### A search over biaxial strain in the (001) plane for a chosen in-plane stress of Sr2HfTiO6 (I4/m)

For Sr2HfTiO6 (I4/m), the question was at which biaxial strain in the (001) plane its in-plane stress would equal 4.99 GPa, to within 1.00 GPa. Runs with PBEsol in VASP were made to answer it. Only the settings -3, -1.5, +1.5 and +3 % were available for the runs.

The first run, at −1.5 %, gave −4.94 GPa. The result up to this point had been too low. As more stretching needs more tensile stress, +1.5 % lay on the side that should correct this, and it gave 4.55 GPa. This was within the tolerance, and the search ended there.